**Matching a wanted formation energy within a set of crystals of space group P-4m2 that contain selenium**

The aim is to find, among 8 crystals of space group P-4m2 that contain selenium, a crystal whose formation energy is -0.7399 eV/atom to within 0.0200 eV/atom. Candidates are calculated one after another using r2SCAN in the unnamed plane-wave code.

Earlier calculations provide the volume per atom for every candidate, as given in the following table.

| candidate | volume per atom (Å³) |
|---|---|
| Zn2SeO | 16.4 |
| Al3AuAs2Se2 | 23.6 |
| Zn4Te3Se | 27.0 |
| Al3AgAs2Se2 | 23.8 |
| Cd4Te3Se | 33.6 |
| HfTiSe4 | 22.6 |
| Zn3CdSe4 | 24.2 |
| Al3CuAs2Se2 | 22.2 |

In earlier results for crystals of space group P-4m2 that contain selenium, the volume per atom and the formation energy mostly rise together, so that a larger volume per atom tends to accompany a higher formation energy. This informs the choice of candidate.

The search starts with Cd4Te3Se, and the result is -0.6066 eV/atom. Being too high, the last result points to a smaller volume per atom. Zn4Te3Se, with 27.0 Å³, is calculated next and gives -0.6185 eV/atom. The result is too high, so a crystal with a smaller volume per atom is taken next: Zn3CdSe4, with a volume per atom of 24.2 Å³. It gives -0.8149 eV/atom. For the target of -0.7399 eV/atom, the volume per atom should lie between 24.2 Å³ and 27.0 Å³, according to the results obtained and the rule applied throughout the search. No untried candidate falls within that window, and the search therefore ends here without a result. The closest value, -0.8149 eV/atom, was found for Zn3CdSe4.